This search runs through 15 crystals that contain phosphorus, one PET-OMat-S calculation in UPET at a time, until a Debye temperature of 412 K, within 7 K, turns up. The following table collects the volume per atom of each candidate, as known from earlier calculations.

| candidate | volume per atom (Å³) |
|---|---|
| Zr4Co4Sb3P (P-43m) | 18.0 |
| In2CdSnP4 (I-42m) | 26.3 |
| Cd2Ge2BiAs2P (C2) | 27.7 |
| Ga4SbAs2P (R3m) | 24.6 |
| Ca2SnPCl3 (P4/mmm) | 27.3 |
| MgCdPCl (Pmm2) | 27.4 |
| GaIn5As2P4 (P1) | 26.4 |
| Sr4In2PN (Amm2) | 30.7 |
| InHgPSe (R3m) | 28.4 |
| In6As5P (Cm) | 29.1 |
| AlGaBiP (P1) | 26.7 |
| In4SbAsP2 (Pm) | 29.7 |
| AlGa2In2P5 (Cm) | 22.9 |
| Zn2Pb2As3P (C2) | 26.9 |
| KNa2P (Heusler) | 24.0 |

The search draws on a trend in earlier results for crystals that contain phosphorus. Those with a larger volume per atom mostly show a lower Debye temperature.

1. First up is AlGaBiP, yielding 253 K.
2. Since the value lies below the target, we choose Zr4Co4Sb3P for its smaller volume per atom, 18.0 Å³. Its result is 412 K.

This crystal fits the target, and the search finishes after two runs.